Searching crystals that contain nitrogen for a target band gap

Among 11 crystals that contain nitrogen, the workflow searches for one with a band gap of 2.544 eV within 0.100 eV. The band gap is obtained from PBE calculations in VASP 6.6.1, one candidate at a time. The calculations start from structures that were relaxed earlier with PBEsol. The search is guided by the mean atomic mass, which is known for each candidate and listed here.

```
candidate,mean atomic mass (u)
Zr3Si3N8 (R3),33.57
Zr3CrMo2N6 (P3m1),50.13
Zr3NbN4 (Cmmm),52.83
ZrTiTaN3 (P-3m1),60.34
Hf3NbN4 (C2/m),85.55
Ga8As4P3N (R3m),60.28
AlB3P2N2 (P3m1),18.67
SrTaNO2 (I4/mcm),62.91
ScGaN2 (P-3m1),35.67
BN (wurtzite),12.41
Sc2InN3 (Immm),41.13
```

Among crystals that contain nitrogen, a higher mean atomic mass has mostly gone with a smaller band gap in earlier results. This trend guides the choice of candidates.

1. The first candidate is BN, with a calculated band gap of 5.175 eV.
2. The last result exceeds the target, so Zr3CrMo2N6 is calculated next, with a higher mean atomic mass of 50.13 u. It gives 0.000 eV.
3. By a straight line through the two latest results, the target lies near a mean atomic mass of 31.59 u. So next is Zr3Si3N8, at 33.57 u: 2.499 eV.

The search is complete after three runs, because this crystal matches the target within the tolerance.